Which strain along [001] under uniaxial stress gives Mg2SeS (P-4m2) a transverse strain of -0.3 %, within 0.1 %? We find out by calculation with r2SCAN+D3(BJ) in the unnamed plane-wave code. Runs are available only at -1.6, -0.8, +0.8 and +1.6 %.

At -1.6 %, the first run yields 0.7 %. At this point the value is too high. A known fact helps here: a crystal that is stretched in one direction usually shrinks across it. It points the search toward -0.8 %. The value for -0.8 % is 0.3 %. Draw a straight line through the last two results. It meets the target near +0.40 %. We run the nearest setting, +0.8 %, and get -0.3 %. This falls within the tolerance. No further runs are needed.